### Finding a target surface energy among films that contain magnesium

We look for a crystal with a surface energy of 0.59 J/m², within 0.04 J/m². There are 9 films that contain magnesium to choose from. Each candidate is calculated on its own, with LDA in the unnamed code.

For each candidate, the mean nearest-neighbour distance is known from earlier work. Here are the values.

\begin{tabular}{lrrr}
\hline
candidate & crystal structure & film & mean nearest-neighbour distance (Å) \\
\hline
Mg4SiGe(101) & P4/mmm & 3.6 Å & 2.67 \\
Mg2ZnCdO4(11-20) & P3m1 & 4.9 Å & 1.92 \\
BaMg2(10-10) & P6\_3/mmc & 16.8 Å & 3.27 \\
MgSnTeS(11-20) & R3m & 14.2 Å & 2.61 \\
MgCdS2(11-20) & P3m1 & 6.0 Å & 2.39 \\
MgSiO3(11-20) & R-3 & 9.4 Å & 1.77 \\
MgV2O6(110) & C2/m & 12.7 Å & 1.73 \\
MgSnN2(11-20) & R3m & 6.7 Å & 1.99 \\
Mg2CdHg2Te3S2(010) & Cm & 6.5 Å & 2.56 \\
\hline
\end{tabular}

We use a trend from earlier results. In films that contain magnesium, a larger mean nearest-neighbour distance usually comes with a lower surface energy. The search begins with Mg2ZnCdO4(11-20), which gives 1.29 J/m². Too high. We move to a larger mean nearest-neighbour distance and choose MgSnTeS(11-20), whose mean nearest-neighbour distance is 2.61 Å. The result is 0.52 J/m². We draw a straight line through the last two results. It points to a mean nearest-neighbour distance of about 2.55 Å. The closest remaining crystal is Mg2CdHg2Te3S2(010) (2.56 Å). Its result is 0.39 J/m². Against the rule of thumb, Mg2CdHg2Te3S2(010) moves us away from the target. The mean nearest-neighbour distance is clearly not all that counts. The search continues. Since the result is too low, MgCdS2(11-20) comes next. Its mean nearest-neighbour distance of 2.39 Å is smaller. The calculation gives 0.62 J/m². So this crystal is the one we wanted. We stop.